We want the mean nearest-neighbour distance of ZrZn4Sb2As2 (P4/mmm) to be 2.674 Å, within 0.003 Å, and vary the biaxial strain in the (001) plane to get there. The calculations use PBE in the unnamed code. The available settings are -3, -1.5, 0, +1.5 and +3 %. Runs at other values are not possible.

Starting at +1.5 %, the value comes out as 2.709 Å.

So far the result is too high. From physics we know that stretching a crystal usually moves its atoms apart. Following that, the next run is at 0 %, which gives 2.695 Å.

The change went the right way, so we go on to -3 %. The result is 2.666 Å.

From the last two results, a straight line meets the target at roughly -2.2 %. The run at -1.5 %, the closest available, gives 2.680 Å.

Result: no setting found. Between -3 % and -1.5 % there is no further setting to try, and the target 2.674 Å lies between their results without either being within the tolerance. Closest: -1.5 %, 2.680 Å. Estimated crossing by a straight line: about -2.1 %.